**Pressure needed for Cd3Te2S (Cm) to reach a target density**

For Cd3Te2S (Cm), the pressure was sought at which the density equalled 5.623 g/cm³ to within 0.010 g/cm³. All runs used PET-MAD-S 1.6+D3(BJ) in UPET. Only the settings 0, 0.5, 1 and 2 GPa were available for runs.

The starting point was 0 GPa. The result was 5.560 g/cm³. The last result was too low. The next setting, 1 GPa, was chosen on the side indicated by the fact that pressure raises the density. It gave 5.678 g/cm³. The last two runs, joined by a straight line, indicated about 0.53 GPa. At 0.5 GPa, the closest available, the result was 5.620 g/cm³. This was within the tolerance, and the search ended after three runs.